To find which of 8 crystals that contain niobium reaches a formation energy of −2.0617 eV/atom within 0.0900 eV/atom, the formation energy is calculated for one candidate after another with PBE in VASP. The table lists the mean nearest-neighbour distance of every candidate, taken from earlier calculations.

| candidate | mean nearest-neighbour distance (Å) |
|---|---|
| NbAu7 (Im-3m) | 2.860 |
| NbInO4 (P2_1/c) | 2.015 |
| BaSrHfNbO6 (Pmmm) | 2.221 |
| Y2NbTe2S (P-3m1) | 2.792 |
| Sr2NbInO6 (Fm-3m) | 2.186 |
| Nb6AuIr (Pm-3) | 2.634 |
| TaNbGaCo3 (P-6m2) | 2.495 |
| NbInS2O2 (Cmmm) | 2.175 |

Trend from earlier results, limited to crystals that contain niobium: larger mean nearest-neighbour distance, mostly higher formation energy. Candidates are picked accordingly. Run 1 is Y2NbTe2S. Its formation energy is −0.9868 eV/atom. To bring the value down, TaNbGaCo3 is taken next, with a smaller mean nearest-neighbour distance of 2.495 Å. It gives −0.2700 eV/atom. TaNbGaCo3 does not follow the rule of thumb: its result moved away from the target. Other factors besides mean nearest-neighbour distance play a part. To bring the value down, NbInO4 is taken next, with a smaller mean nearest-neighbour distance of 2.015 Å. It gives −2.1225 eV/atom. This is the crystal that was looked for, after three runs.